## Net spin moment per atom as a criterion for choosing among films with (010) faces

Calculations with r2SCAN in the unnamed code are made, one candidate after another, to find which of 12 films with (010) faces reaches a net spin moment per atom of 1.00 μB within 0.09 μB. Structural relaxation preceded these calculations and was carried out with PBE.

Previous calculations have established the density of states near the Fermi level of all candidates. The values are collected in the table that follows.

| candidate | crystal structure | film | DOS within 0.2 eV of the Fermi level (states/eV per atom) |
|---|---|---|---|
| Fe2CoPt(010) | Immm | 6.4 Å | 0.7 |
| Fe6CoCu(010) | – | 8 Å, Cu at the surface | 0.6 |
| Zr2VCoH6(010) | Amm2 | 3.6 Å | 0.4 |
| FeB(010) | – | 7 Å, Fe at the surface | 0.5 |
| Mg3Zn4Cu2O9(010) | – | 15 Å, Cu at the surface | 0.1 |
| ZrHf2TiSi4(010) | – | 11 Å, Ti at the surface | 0.5 |
| Na2CoRuO4(010) | C2/m | 7.6 Å | 0.2 |
| Fe6CoPd(010) | – | 8 Å, Pd at the surface | 0.7 |
| Al6CoIr5(010) | Cmmm | 19.1 Å | 0.2 |
| Li2CrO3(010) | Cc | 12.7 Å | 0.3 |
| MnFe6Co(010) | – | 8 Å, Mn at the surface | 0.8 |
| Ti2CuSi(010) | – | 7 Å, Cu at the surface | 0.8 |

Within films with (010) faces, earlier calculations show that a larger net spin moment per atom mostly accompanies a higher density of states near the Fermi level. Candidates are chosen with this in mind. Zr2VCoH6(010) is calculated first and gives 0.24 μB. As the result falls short of the target, the next candidate should have a higher density of states near the Fermi level. Fe6CoCu(010), with 0.6 states/eV per atom, gives 2.31 μB. As the result exceeds the target, the next candidate should have a lower density of states near the Fermi level. FeB(010), with 0.5 states/eV per atom, gives 0.98 μB. The search thus ends with this crystal, whose value matches the target of 1.00 μB within the tolerance.